Let's find, for TiRu (CsCl type), the thickness of a film with (110) faces at which the work function is 4.420 eV, allowing 0.008 eV either way. The calculations are done with PBE in Quantum ESPRESSO. Here the choice is fixed in advance: a run is possible at 6.5, 8.7, 10.9 and 13.1 Å and at no other setting.

Our first run is at 6.5 Å, and it returns 4.572 eV. Look at where we started: an end of the range, and the value was already too high. Only one direction is left, so we go to 10.9 Å, which gives 4.466 eV. Still short of the target after that step, so the next run goes further, to 13.1 Å. It gives 4.417 eV. Here the result is inside the tolerance, and the search is done after three runs.